Question: at which strain along [010] under uniaxial stress does the density of TaNb2Al7Ni2 (Cm) reach 6.296 g/cm³, within 0.010 g/cm³? We answer this with PBEsol calculations in GPAW 26.7.0. Runs can be done at -3, -1.5, 0, +1.5 and +3 % and nowhere else. Any answer has to come from one of these settings.

At -3 %, the first calculation gives 6.353 g/cm³. The last result is too high. The relevant physics is that stretching a crystal usually lowers its density. 0 % lies on the side this suggests. Its result is 6.243 g/cm³. The last two runs suggest, by a straight line, a setting of about -1.4 %. The closest we can use is -1.5 %. It gives 6.296 g/cm³. That is within the tolerance of the target. The search ends here.

The runs above are summed up in the next table. Rows follow the order of the runs.

| strain (%) | density (g/cm³) |
|---|---|
| -3 | 6.353 |
| 0 | 6.243 |
| -1.5 | 6.296 |